**Screening crystals of space group R-3m for a target elastic constant C12**

The task is to find, among 8 crystals of space group R-3m, a crystal with an elastic constant C12 of 77.5 GPa. The tolerance is 4.0 GPa. The calculations use PET-OMAD-S in UPET, one candidate at a time.

The table below gives the volume per atom for each candidate. These values come from earlier calculations.

```json
[
  {"candidate": "KLaTe2", "volume per atom (Å³)": 37.7},
  {"candidate": "MgHfAs2", "volume per atom (Å³)": 20.1},
  {"candidate": "YHfN2", "volume per atom (Å³)": 12.6},
  {"candidate": "Pd5Pt3", "volume per atom (Å³)": 14.7},
  {"candidate": "Mg12BiAs6P", "volume per atom (Å³)": 24.0},
  {"candidate": "NaPt4Sb2", "volume per atom (Å³)": 19.5},
  {"candidate": "LiCoSe2", "volume per atom (Å³)": 16.2},
  {"candidate": "Rb3Lu2P3", "volume per atom (Å³)": 38.8}
]
```

We use a rule from earlier results for crystals of space group R-3m. In these crystals, the elastic constant C12 mostly falls as the volume per atom rises. So a larger volume per atom points to a lower elastic constant C12.

First, Pd5Pt3 is calculated. Its elastic constant C12 is 194.7 GPa.

This result is too high. A crystal with a larger volume per atom is tried next. That is KLaTe2, with a volume per atom of 37.7 Å³. It gives 18.5 GPa.

The value is too low. We therefore choose a crystal with a smaller volume per atom. That crystal is MgHfAs2, with 20.1 Å³. It gives 41.1 GPa.

This result is too low. A crystal with a smaller volume per atom is tried next. That is LiCoSe2, with a volume per atom of 16.2 Å³. It gives 46.9 GPa.

The search ends here without a match. The results so far, together with the rule that guided the search, place the wanted volume per atom between 14.7 Å³ and 16.2 Å³. None of the untried candidates has a volume per atom in that range. The closest result was that of LiCoSe2, at 46.9 GPa.